At which thickness of a film with (001) faces does Ni2Pt (Immm) reach a mean nearest-neighbour distance of 2.5053 Å, to within 0.0020 Å? This is settled by PBEsol calculations run in the unnamed code. Available settings for the runs: 3.9, 7.7, 11.6 and 15.5 Å, and no others.

At 7.7 Å, the first calculation returns 2.4830 Å. That is too low, and one run does not show which way to move, so a second run goes at 3.9 Å. It gives 2.4149 Å. That step went the wrong way, so the next run is on the other side, at 11.6 Å. It gives 2.5015 Å. Right direction, too short a step. Moving on to 15.5 Å gives 2.5065 Å. That is within tolerance, so the search stops here.